Mean nearest-neighbour distance across crystals that contain scandium: finding a match to the target

Out of 14 crystals that contain scandium, which one has a mean nearest-neighbour distance of 2.2740 Å within 0.0400 Å? Candidates are calculated one at a time with PW91 in SIESTA 5.4.2 to answer this.

For all candidates the mean atomic mass is known in advance, as shown in the following table.

```
candidate,mean atomic mass (u)
ScAg2 (I4/mmm),86.9
ScAu2 (I4/mmm),146.3
ScZnAlPd (F-43m),60.9
Sc3InN4 (P4/mmm),38.2
ScAuO2 (R-3m),68.5
Sc4AlInIr2 (Pmmm),88.3
Y2Sc3N5 (I4/mmm),38.3
LaScO3 (cubic perovskite),46.4
ScInSi2O7 (C2),29.8
ScN (P6_3/mmc),29.5
ScIn3 (Cu3Au type),97.4
LiScHf2O6 (Pmm2),50.5
ScZnAlO4 (R3m),28.8
ScCu2 (I4/mmm),57.3
```

Among crystals that contain scandium, earlier results indicate that a higher mean atomic mass usually goes with a larger mean nearest-neighbour distance. That trend is used to guide the search.

First up is ScCu2, with a result of 2.6712 Å.

The result is too high, so a crystal whose mean atomic mass is lower comes next. That is ScN (29.5 u), which gives 2.1513 Å.

The last two results, joined by a straight line, suggest a mean atomic mass of about 36.1 u. That makes Sc3InN4 the next choice, with 38.2 u, and it returns 2.2426 Å.

That matches the target of 2.2740 Å, and the search ends after three runs.